Target: a maximum atomic spin moment of 2.06 μB within 0.10 μB, among 13 crystals of three elements. Each candidate was calculated individually with LAK using VASP.

Earlier calculations give the following values of the mean nearest-neighbour distance for the candidates.

| candidate | structure | mean nearest-neighbour distance (Å) |
|---|---|---|
| MnNi2Pt | C2/m | 2.6229 |
| CsMnBi | P4/nmm | 3.2864 |
| Fe2PtSn | F-43m | 2.7294 |
| CrSO6 | P4/mmm | 1.6679 |
| Fe3Co2Pt | P4/mmm | 2.5347 |
| Li2MnN2 | P-3m1 | 1.9601 |
| InCoF4 | P-43m | 1.9632 |
| VNiSi | half-Heusler | 2.3821 |
| Co2NiIr | P3m1 | 2.5280 |
| LaMnO3 | cubic perovskite | 2.1337 |
| MgCr2S4 | spinel | 2.4395 |
| Rb2CrF6 | Fm-3m | 2.0956 |
| TiInF4 | P-43m | 1.9910 |

For crystals of three elements, earlier results indicate that the maximum atomic spin moment tends to be larger when the mean nearest-neighbour distance is larger. This was used to select the next candidate.

First, TiInF4 was calculated. The result is 0.90 μB.

The value lies below the target. MgCr2S4, whose mean nearest-neighbour distance is larger at 2.4395 Å, was calculated next and gives 3.08 μB.

A straight line through the last two results puts the target at a mean nearest-neighbour distance of about 2.2297 Å. Of the remaining candidates, LaMnO3 (2.1337 Å) comes nearest and gives 3.76 μB.

Against the rule of thumb, LaMnO3 lies further from the target. Other factors than the mean nearest-neighbour distance evidently matter. The search continues. Since the value exceeds the target, Rb2CrF6 was taken next because of its smaller mean nearest-neighbour distance of 2.0956 Å. The result is 2.08 μB.

The result matches the target of 2.06 μB within the tolerance, so this is the crystal sought.